Tuning the mean nearest-neighbour distance of Ge3Sn (P3m1) by biaxial strain in the (0001) plane

Calculations with PBEsol+SOC in VASP 6.6.1 were used to determine at which biaxial strain in the (0001) plane the mean nearest-neighbour distance of Ge3Sn (P3m1) came to 2.5386 Å, within 0.0010 Å. Only the settings -0.8, 0, +0.8 and +1.6 % were available for the runs.

Starting at 0 %, the first result was 2.5210 Å. At this stage the result was too low. It is known that stretching a crystal usually moves its atoms apart, so the search moved to +1.6 %. There the value was 2.5382 Å. Since this fell within the tolerance, the search stopped after two runs.